The task: find which of 12 crystals of space group R-3m that contain nitrogen reaches a density of 3.38 g/cm³, within 0.10 g/cm³, calculating one candidate at a time with PET-OMat-S in UPET. The mean atomic mass of each candidate is already known:

```
candidate   mean atomic mass (u)
Sc2Al2InN5                 32.87
ZrV4N5                     36.50
Zr4C3N                     51.87
ScAl2GaN4                  28.08
Zr6TiN7                    49.52
NaN3                       16.25
MgGeN2                     31.24
Hf4C3N                     95.50
Sc2Ga2InN5                 41.42
MgZn3C4N8                  23.78
Ti4C3N                     30.19
Ti3Nb2N5                   39.94
```

In earlier results for crystals of space group R-3m that contain nitrogen, mean atomic mass and density mostly rise together, a higher mean atomic mass coming with a higher density. The next candidate is chosen accordingly.

Calculated first, ZrV4N5 gives 6.43 g/cm³.

The value is too high, so NaN3 is tried next for its lower mean atomic mass of 16.25 u. It gives 1.78 g/cm³.

A straight line through the last two results puts the target at a mean atomic mass of about 23.22 u. Of the crystals left, MgZn3C4N8 comes nearest (23.78 u), and it gives 3.57 g/cm³.

For a target of 3.38 g/cm³, the search rule and the results so far narrow the mean atomic mass to between 16.25 u and 23.78 u. No untried candidate lies in this interval, so the search stops here. The closest result remains 3.57 g/cm³, for MgZn3C4N8.